**Finding a match for a given volume per atom in crystals of space group Cmmm**

This memo tracks a search over 10 crystals of space group Cmmm. Target volume per atom: 11.75 Å³, within 0.50 Å³. Runs use PBE in VASP, one crystal at a time.

The table lists the known mean atomic mass of each candidate.

| candidate | mean atomic mass (u) |
|---|---|
| Sr2B3 | 42 |
| Ti3PdSi | 56 |
| SbSe5 | 86 |
| Au2PtSe4 | 129 |
| Ge5F | 64 |
| Al5As | 35 |
| AlO2 | 20 |
| BC5 | 12 |
| Sc4SiS2 | 39 |
| Al3B2Sb | 37 |

The choice follows a trend seen in earlier results. For crystals of space group Cmmm, those with a higher mean atomic mass mostly have a larger volume per atom.

We start with Ti3PdSi. Result: 16.20 Å³.

The result is above target. We move to a lower mean atomic mass and pick Al5As (35 u). Result: 17.92 Å³.

The run on Al5As did not follow the mean atomic mass trend. The result moved away from the target. The search goes on. As the value is too high, BC5 is calculated next, its mean atomic mass being lower at 12 u. The result is 12.09 Å³.

This is the crystal in question, and the search is done.